### Screening crystals that contain nitrogen by minimum direct gap

Among 11 crystals that contain nitrogen, I looked for one with a minimum direct gap of 0.72 eV, within 0.09 eV, calculating the minimum direct gap with BEEF-vdW in VASP 6.6.1 for one candidate at a time. Earlier calculations provide the volume per atom for all of the candidates, which I list here.

```
candidate  structure  volume per atom (Å³)
Al3InN4         Amm2                11.958
Al4CN2O        I-42m                11.062
GaN         wurtzite                11.880
Hf2GeN4        I-42d                12.963
YN         rock salt                14.823
SrZrN2          R-3m                14.827
ZrPbN2          R-3m                15.197
La2TaN3O        Immm                15.116
Ge2N2O        Cmc2_1                14.223
Y2TaN3O         Immm                13.827
Ga4CN2O        I-42m                12.313
```

In earlier results for crystals that contain nitrogen, the volumes per atom and minimum direct gaps mostly move in opposite directions, a larger volume per atom going with a smaller minimum direct gap. I used this when choosing among the candidates.

Starting with Al3InN4, I obtained a minimum direct gap of 1.91 eV.

Since this exceeds the target, I turned to a crystal with a larger volume per atom, namely Ge2N2O (14.223 Å³), and obtained 2.76 eV.

The value for Ge2N2O departed from the target rather than approaching it. The volume per atom therefore cannot be all that matters, but the search continued. As the value was too high, I moved to La2TaN3O, whose volume per atom of 15.116 Å³ is larger. It gave 0.46 eV.

Since this falls short of the target, I turned to a crystal with a smaller volume per atom, namely YN (14.823 Å³), and obtained 0.70 eV.

This is the crystal sought. The search took four runs in total.